TiWSeS3 (P3m1): the pressure for a given density

The task is to find the pressure at which TiWSeS3 (P3m1) has a density of 6.12 g/cm³, within 0.03 g/cm³. The calculations use rev-vdW-DF2 in VASP. The available settings are limited to 0, 1.5, 3, 4.5 and 6 GPa.

At 0 GPa, the first calculation gives 5.94 g/cm³. So far the value is too low. It is known that pressure raises the density. This points to 1.5 GPa as the next setting. The result is 6.13 g/cm³. This lies within the tolerance. The search ends after two runs. Interpolated between the runs, the setting for exactly 6.12 g/cm³ is about 1.42 GPa.